Crystals that contain bismuth: selection by elastic constant C11

Which of 14 crystals that contain bismuth has an elastic constant C11 of 69.4 GPa, within 5.0 GPa? To answer this, the elastic constant C11 is calculated for one candidate at a time with PBEsol in VASP 6.6.1.

The following table lists the formation energy of each candidate, known from earlier calculations.

```
candidate      structure  formation energy (eV/atom)
BaLiBi          P6_3/mmc                      -0.878
ScAlBi2O6            R-3                      -2.317
BiSb                 R3m                      -0.014
CaMg2BiN          P4/mmm                      -0.757
MgBi2O6          P-42_1m                      -1.253
CaAuBi      half-Heusler                      -0.739
SrBi2O6            P-31m                      -1.459
Ga2InBi2As         I-4m2                       0.009
Bi2TeO2           I4/mmm                      -0.977
K2Be2BiAs          P-6m2                      -0.166
CaPbBi2           P4/mmm                      -0.425
BaAgBi          P6_3/mmc                      -0.676
NaBeBi          P6_3/mmc                       0.004
RbBiTe2             R-3m                      -0.597
```

Earlier results for crystals that contain bismuth show that those with a higher formation energy mostly have a lower elastic constant C11, and this guides the choice. The search starts with CaMg2BiN, whose elastic constant C11 is found to be 125.1 GPa. Too high a result leads to K2Be2BiAs, a candidate with a higher formation energy (-0.166 eV/atom). The calculation gives 99.7 GPa. The value is above the target. Moving to a higher formation energy, the search turns to Ga2InBi2As (0.009 eV/atom), which gives 71.7 GPa. This crystal is therefore the one sought, and the search ends.